### Finding the pressure that gives NiPtSi (P6_3/mmc) the wanted lattice parameter c

We want to find the pressure at which NiPtSi (P6_3/mmc) has a lattice parameter c of 5.4757 Å, give or take 0.0070 Å. To find it, we run PET-OMAD-S in UPET 0.3.1. The set of possible runs is limited to 0, 2.5, 5, 7.5 and 10 GPa.

Starting at 0 GPa, the result is 5.5506 Å. The value so far is too high. We know that pressure usually shortens the lattice parameters, so the next setting should lie on the side that corrects this. That points to 2.5 GPa, which gives 5.5142 Å.

A linear estimate from the last two points puts the target near 5.1 GPa. So we go to 5 GPa, the closest available setting, and get 5.4803 Å. This result is within the tolerance, which ends the search.